## Selection among crystals of space group P3m1 by volume per atom

Among 12 crystals of space group P3m1, one with a volume per atom of 21.85 Å³ to within 0.80 Å³ is sought. Candidates are calculated one after another, using PBEsol in VASP 6.6.1. The following table lists the mean atomic mass, already known, for each candidate.

| candidate | mean atomic mass (u) |
|---|---|
| Mg2Zn2SeS3 | 44.32 |
| AlIn4BAs6 | 78.88 |
| Al2In2Sb3P | 84.98 |
| Si3Ge5Sn3C | 67.96 |
| Cu3Au3Sn5Sb | 124.74 |
| GaB2PN2 | 25.06 |
| AlGa4BN6 | 33.39 |
| MnCdO2 | 49.84 |
| Nb2VCN2 | 46.13 |
| Al4In2PN5 | 36.55 |
| Hg6TeSe4S | 139.92 |
| Al4B2As5N | 43.18 |

Earlier results show that for crystals of space group P3m1 the volume per atom is mostly larger when the mean atomic mass is higher. The choice of candidates follows this trend. The search begins with Nb2VCN2, which gives 10.13 Å³. The result is too low. The next candidate therefore has a higher mean atomic mass: Al2In2Sb3P, at 84.98 u, which gives 29.50 Å³. The last two results, taken on a straight line, reach the target at a mean atomic mass of approximately 69.64 u. The candidate closest to this value is Si3Ge5Sn3C (67.96 u), for which the result is 22.61 Å³. This meets the target within the tolerance, and the crystal sought is thus identified.